The band gap of Rb4SiO4 (P-1) as a function of strain along [100] under uniaxial stress

The aim is to find the strain along [100] under uniaxial stress that brings the band gap of Rb4SiO4 (P-1) to 4.389 eV, within 0.005 eV. Each run is an HSE06@PBE calculation in GPAW. Structural relaxation was done beforehand, with r2SCAN. For reference, the available settings are -3, -2, -1 and 0 %, and no others.

We begin at 0 %, which gives 4.292 eV. Since the first run already used the outermost setting and fell short, only one side of the range is left to try. With -1 %, the value comes out at 4.309 eV.

The last step went the right way but not far enough, so the next run is at -3 %, further on. It gives 4.386 eV. That is close enough to the target of 4.389 eV, and the search stops here.